### Tuning the mean nearest-neighbour distance of SiGe (zinc blende) by share of Si replaced by Sn

For SiGe (zinc blende) I look for the share of Si replaced by Sn that brings the mean nearest-neighbour distance to 2.64 Å within 0.01 Å. The runs are PBEsol calculations done in GPAW. I can only run calculations at the following settings: 0, 25, 50, 75 and 100 %.

I start at 0 % and obtain 2.41 Å. I began at an extreme setting, and the value came out too low. That leaves the settings on a single side, and of these I take 25 % next. The result is 2.45 Å. The last step went the right way but not far enough, so I go on to 75 %. It gives 2.52 Å. That moved toward the target without reaching it. I continue in the same direction to 100 % and get 2.65 Å. So 100 % is the answer, with 2.65 Å, reached in four runs. Interpolation between the runs puts exactly 2.64 Å at about 98.1 %.